Using PBE in VASP 6.6.1, the volume per atom of ZrB2 (P6/mmm) is calculated at several values of the strain along [11-20] under uniaxial stress until it comes to 10.46 Å³, within 0.01 Å³. The available settings are 0, +1.2, +2.4 and +3.6 %. Runs at other values are not possible.

At 0 % the result is 10.29 Å³. The value so far is too low. Since stretching a crystal usually gives it more volume, the next setting should lie on the side that corrects this, so the next run uses +2.4 %. It gives 10.46 Å³. Since this lies within the tolerance, the setting is accepted and the search ends.